The aim is to find the pressure at which the density of TiTa2NbO8 (Immm) reaches 7.77 g/cm³, within 0.01 g/cm³. Calculations with PBEsol in SIESTA 5.4.2 are used to answer this. The choice is limited to 0, 2, 4 and 6 GPa, because runs were possible only at these settings.

The search begins at 0 GPa, and the result there is 7.66 g/cm³.

Up to this point the value was too low. It is known that pressure raises the density, so the search moved to 4 GPa and obtained 7.78 g/cm³.

This meets the target within the tolerance, which ended the search.

If the runs are interpolated, the setting for exactly 7.77 g/cm³ is about 3.67 GPa.